Setting share of Te replaced by Se for a target lattice parameter c in PbTe (Cmcm)

Which share of Te replaced by Se gives PbTe (Cmcm) a lattice parameter c of 7.484 Å? The tolerance is 0.020 Å. Runs with PBEsol in VASP 6.6.1 settle this. Runs are available only at the following settings: 0, 12.5, 50, 75 and 100 %.

A first calculation at 50 % yields 7.703 Å. The result is too high. A second point is needed to find the direction. At 100 % the value is 7.479 Å. This lies within the tolerance, and the search ends.